There are 11 crystals that contain tellurium to choose from. The target is a density of 5.33 g/cm³, with a tolerance of 0.09 g/cm³. The candidates are calculated one after another with rVV10 in the unnamed code.

The mean atomic mass is already known for every candidate. It is listed in the table below.

```
candidate      structure  mean atomic mass (u)
PtSnTe4            P-3m1                137.36
TaMoTeSe3           P3m1                106.90
Ge7SnTe4              Cm                 94.79
WMo3Te6Se2          Imm2                116.27
GeBi2Te2Se2          R3m                129.10
Zr2HfTe2Se2S2         C2                 93.13
TiCdSnTe4            R3m                112.77
Bi2Sb2Te3S3           Pm                114.05
Bi2TeSe2             R3m                140.70
SnTeSe             P-3m1                108.43
Sn2Pb2Te3Se3          Cm                127.15
```

The choice of candidate follows earlier results. For crystals that contain tellurium, the mean atomic mass and the density mostly rise together.

The first candidate is PtSnTe4. Its density comes out as 7.75 g/cm³. The last result is above the target. So I looked for a lower mean atomic mass. Ge7SnTe4 has a mean atomic mass of 94.79 u and gives 5.21 g/cm³. This result is too low. So the next candidate should have a higher mean atomic mass. I chose TaMoTeSe3, with a mean atomic mass of 106.90 u. It gives 7.60 g/cm³. After three runs, no matching crystal was found. The search rule and the earlier results set the expected mean atomic mass between 94.79 u and 106.90 u. However, no untried candidate has a mean atomic mass in this interval. The nearest result belongs to Ge7SnTe4, with a value of 5.21 g/cm³.